Which of 10 crystals that contain zinc has a band gap of 0.843 eV, within 0.100 eV? The band gap is calculated for one candidate at a time, with r2SCAN+rVV10 in VASP 6.6.1. Relaxation of the structures preceded these runs and used PBE. The mean atomic mass is already known for every candidate:

| candidate | structure | mean atomic mass (u) |
|---|---|---|
| ZnCdTeSe | P3m1 | 96.1 |
| Zn3GaPt3Sn | Amm2 | 121.2 |
| MgZnO2 | P3m1 | 30.4 |
| ZnSiO3 | R-3 | 28.3 |
| Mg2Zn2CdO5 | R3m | 37.2 |
| TiZnNiCu | P4mm | 58.9 |
| BaZnSe2 | P3m1 | 90.2 |
| ZnCd2Te2Se | P3m1 | 104.1 |
| Zn2CdCu2O5 | R3m | 45.0 |
| Mg3ZnO4 | Pm-3m | 25.3 |

For crystals that contain zinc, earlier results link mean atomic mass and band gap. A higher mean atomic mass mostly means a smaller band gap. The next candidate is chosen on that basis.

ZnCdTeSe is calculated first. It gives 1.092 eV.

The result is above the target. ZnCd2Te2Se has a higher mean atomic mass (104.1 u) and is tried next. It gives 0.824 eV.

This is the crystal the search was for. The search ends.